Tuning the mean nearest-neighbour distance of Co (hcp) by varying the thickness of a film with (10-10) faces

At which thickness of a film with (10-10) faces does the mean nearest-neighbour distance of Co (hcp) reach 2.3994 Å, within 0.0009 Å? Answered by PBEsol calculations in the unnamed plane-wave code. Only 6.4, 8.5, 10.6 and 12.8 Å are available as settings.

Run 1, at 10.6 Å, gives 2.4126 Å. Too high. A second run at 8.5 Å shows which way to go. It gives 2.4073 Å.

Not yet there, so further on to 6.4 Å: 2.3996 Å. 6.4 Å meets the target: 2.3996 Å, against 2.3994 Å, after three runs.